Goal: an exciton binding energy of 0.4 eV, within 0.1 eV, among 11 crystals of three elements. Candidates are calculated singly with G0W0+BSE in VASP. Before these calculations, all structures were relaxed with a different method, PBEsol. The refractive index at 589 nm with excitons of every candidate is already known from earlier calculations. The table lists these values.

| candidate | structure | refractive index at 589 nm, with excitons |
|---|---|---|
| HfSi5N8 | I-4 | 2.33 |
| Li3PO4 | Pmn2_1 | 1.61 |
| NbTlF8 | Amm2 | 1.69 |
| ZrSi5N8 | I-4 | 2.37 |
| Ca2MgO3 | Immm | 1.87 |
| ScNbF8 | Amm2 | 1.59 |
| ScNbO4 | Cmmm | 2.38 |
| ScCrO3 | R3c | 2.14 |
| NbAlF8 | Amm2 | 1.40 |
| SiC2N4 | Pn-3m | 1.72 |
| TiSi3O8 | Cmmm | 2.00 |

For crystals of three elements, earlier results link refractive index at 589 nm with excitons and exciton binding energy: where the refractive index at 589 nm with excitons is higher, the exciton binding energy is mostly smaller. This trend guides the choice. First comes Ca2MgO3, whose exciton binding energy is 0.6 eV. Above the target: the next choice is TiSi3O8, with a higher refractive index at 589 nm with excitons of 2.00, giving 0.8 eV. Against the rule of thumb, TiSi3O8 moved the value away from the target. The refractive index at 589 nm with excitons alone does not decide the outcome. Since the value is too high, I choose a crystal with a higher refractive index at 589 nm with excitons, namely HfSi5N8 at 2.33. Its result is 0.4 eV. This is the crystal sought. It was found after three runs.